**Biaxial strain in the (100) plane required for a target phonon-limited hole mobility at 300 K normal to the strained plane in Sc2TeS2 (Immm)**

The question is which biaxial strain in the (100) plane brings the phonon-limited hole mobility at 300 K normal to the strained plane of Sc2TeS2 (Immm) to 248.8 cm²/(V s), within 3.0 cm²/(V s). Calculations with r2SCAN in VASP answer it. Mobilities combine HSE06 bands (VASP) with GGA electron–phonon couplings (Quantum ESPRESSO). Runs are available only at 0, +1.5, +3 and +4.5 %.

The first run, at +4.5 %, gives 204.6 cm²/(V s). The first run used the setting at one end of the range, and its value came out too low. That leaves only the settings on one side, so +3 % is tried next. It gives 227.9 cm²/(V s). By a linear estimate the target lies at about +1.7 %. The next run is at the nearest available setting, +1.5 %: 248.6 cm²/(V s). The result lies within tolerance. Total: three runs.

The table gives every run in chronological order.

\begin{tabular}{lr}
\hline
strain (\%) & phonon-limited hole mobility at 300 K normal to the strained plane (cm²/(V s)) \\
\hline
4.5 & 204.6 \\
3 & 227.9 \\
1.5 & 248.6 \\
\hline
\end{tabular}